Choosing the strain along [0001] under uniaxial stress that gives Zr3TaAl2C2 (P3m1) a target volume per atom

The aim is to find the strain along [0001] under uniaxial stress at which the volume per atom of Zr3TaAl2C2 (P3m1) reaches 16.601 Å³ within 0.010 Å³. Each run uses r2SCAN in VASP 6.6.1. Only the settings -1.5, -0.75, 0, +0.75 and +1.5 % are available for calculation.

At 0 %, the first run yields 16.482 Å³. The search has so far given a value that is too low. We used the fact that stretching a crystal usually gives it more volume to choose the next setting. That setting is +1.5 %. The result is 16.602 Å³. This is within the tolerance. The search is complete.